The aim is to find the strain along [010] under uniaxial stress at which In4SbAsP2 (Pmm2) has a volume per atom of 29.028 Å³, to within 0.010 Å³. Calculations use PBE+D4 in CP2K 2026.2. The choice of setting is limited to 0, +0.75, +1.5 and +2.25 %.

The search begins at +1.5 %, which gives 28.945 Å³.

So far the value is too low. We know that stretching a crystal usually gives it more volume. The search therefore moves to +2.25 % and obtains 29.028 Å³. The target is met within the tolerance, and the search is complete.